### Picking a crystal by formation energy from among crystals that contain aluminium

Let's find a crystal among 15 crystals that contain aluminium whose formation energy is -2.501 eV/atom, within 0.100 eV/atom. We run VASP 6.6.1 with PBEsol on one candidate at a time.

We start from what earlier calculations tell us about the volume per atom of each candidate:

\begin{tabular}{lr}
\hline
candidate & volume per atom (Å³) \\
\hline
AlAgSeS (P-4) & 22.3 \\
Al5GaP2N4 (P3m1) & 13.3 \\
AlGa6P4N3 (R3m) & 16.2 \\
AlGa3Ir4 (Im-3m) & 13.7 \\
Al4GaSb2As3 (R3m) & 25.4 \\
Al3Ga2InP2N4 (Cm) & 14.4 \\
AlRu3Si2 (P-3m1) & 12.5 \\
Al2Ga (C2/c) & 16.5 \\
Al2SnO5 (Cmcm) & 11.0 \\
Al3Ga2InAs4P2 (P1) & 22.8 \\
Al2BSb2As (I-4m2) & 23.2 \\
LaMgAlO4 (I4mm) & 11.8 \\
Zr2AlC (P6\_3/mmc) & 17.0 \\
AlRh (CsCl type) & 13.1 \\
Ti2NbAl12Mo (P4/mmm) & 15.4 \\
\hline
\end{tabular}

Earlier results for crystals that contain aluminium show that those with a larger volume per atom mostly have a higher formation energy, and we use this to guide the choice.

We begin with AlGa6P4N3. The calculation gives -0.299 eV/atom.

Too high. LaMgAlO4, whose volume per atom is 11.8 Å³, is smaller in volume per atom and gives -2.556 eV/atom.

This result is close enough to -2.501 eV/atom, which makes it the crystal we were after.